# Finding the share of Zr replaced by Ta that gives ZrB2 (P6/mmm) the lattice parameter a we want

For ZrB2 (P6/mmm), we look for the share of Zr replaced by Ta that brings the lattice parameter a to 3.124 Å, within 0.003 Å. Each run uses PET-OMAD-S in UPET 0.3.1. Here the calculations cover 0, 33.3, 66.7 and 100 % and no other settings.

At 66.7 %, our first calculation gives 3.103 Å. That is too low, and one run doesn't tell us which way to go, so we try 0 % next, which gives 3.156 Å. A straight line through our last two results says about 40 %. We pick 33.3 %, the setting nearest to it, and get 3.125 Å. We are within the tolerance now, so we can stop. In total it takes three runs.

Let's put every run in one table, in the order we made them.

| share replaced (%) | a (Å) |
|---|---|
| 66.7 | 3.103 |
| 0 | 3.156 |
| 33.3 | 3.125 |